For Al2CoCu (P4/mmm), I searched for the strain along [001] under uniaxial stress that sets its uniaxial stress to 1.08 GPa, within 0.30 GPa, using MACE-MPA-0 in MACE 0.3.16. I could only run the calculations at -3, -1.5, +1.5 and +3 %, so the answer has to come from those settings.

I started at −3 % and got −3.82 GPa. So far the value was too low. It is well established that more stretching needs more tensile stress, so the next setting to try was +1.5 %, and it gave 1.27 GPa. That is close enough to the target of 1.08 GPa, so the search ends after two runs.